This search sought the pressure giving CaS (rock salt) a minimum direct gap of 2.941 eV, within 0.005 eV. All runs used PBEsol with VASP 6.6.1. Runs were possible only at 0, 1, 2 and 3 GPa.

The first run, at 0 GPa, gave 3.003 eV.

The search opened at an extreme setting. The value there exceeded the target, so the next run moved inward to 2 GPa, which yielded 2.942 eV.

This was within the tolerance, and the search for 2.941 eV ended after two runs.